Among 13 crystals that contain yttrium, we seek one whose elastic constant C13 is 33.8 GPa within 3.0 GPa, calculating candidates one by one with MACE-MPA-0 in MACE.

The table below lists the formation energy of each candidate, taken from calculations carried out previously.

```
candidate	structure	formation energy (eV/atom)
Y2Ga3N5	R-3m	-0.60
NaYBi	I4/mmm	-0.56
YScGa2O6	R3	-2.76
Ba2YNbO6	P4/mmm	-3.08
Y2GaInS6	P-6m2	-1.25
Y2PTe2Se	P-3m1	-0.84
YB5C	P4mm	-0.34
LaYSc2O6	P-3m1	-3.65
YAgPt2O4	I4/mmm	-1.22
Y3Zn2Au	P4/mmm	-0.54
YSc2Al2Sb5	R3m	-0.50
YAlGaBiO6	R3	-2.52
LuYO3	P3m1	-3.70
```

Earlier results for crystals that contain yttrium show that those with a higher formation energy mostly have a lower elastic constant C13, and this guides the choice of candidate.

First in line is YSc2Al2Sb5, with a calculated elastic constant C13 of 43.8 GPa.

To lower the result, a candidate with a higher formation energy is needed, and YB5C (-0.34 eV/atom) is calculated next, giving 32.6 GPa.

This is the crystal that was sought, and the search ends after two runs.